The question is which of 11 crystals that contain arsenic has a density of 5.4 g/cm³, to within 0.1 g/cm³. The density is calculated for one candidate at a time with rev-vdW-DF2 in CP2K 2026.2.

The mean atomic mass is available for all the candidates, as follows.

| candidate | structure | mean atomic mass (u) |
|---|---|---|
| Li2Mg2AsP | P-4m2 | 28.1 |
| Tl2SnAs2S6 | P-3 | 79.1 |
| AlGaSbAs | R3m | 73.3 |
| Al7Sb3As4 | R3m | 61.0 |
| SrAs2C | R-3m | 62.4 |
| CaYAsS | P4/mmm | 59.0 |
| AlAs | zinc blende | 51.0 |
| AlGa2As2N | I-4m2 | 55.0 |
| PtAs2 | CdI2 type | 115.0 |
| Al2Ga2SbAs3 | P-4m2 | 67.5 |
| Mg3Cd3As4 | P-43m | 71.0 |

As a guide: in earlier results for crystals that contain arsenic, a higher mean atomic mass usually came with a higher density.

The calculation for Al2Ga2SbAs3, the first candidate, gives 4.4 g/cm³. Since that is too low, Tl2SnAs2S6 is run next for its higher mean atomic mass (79.1 u). It gives 5.0 g/cm³. The value falls short, so we pick PtAs2, with a higher mean atomic mass of 115.0 u. Result: 10.0 g/cm³. Stopping here. The target was 5.4 g/cm³, and the results together with the guiding rule put the mean atomic mass between 79.1 u and 115.0 u. No candidate still to be tried falls within that window. The nearest we got was Tl2SnAs2S6's value of 5.0 g/cm³.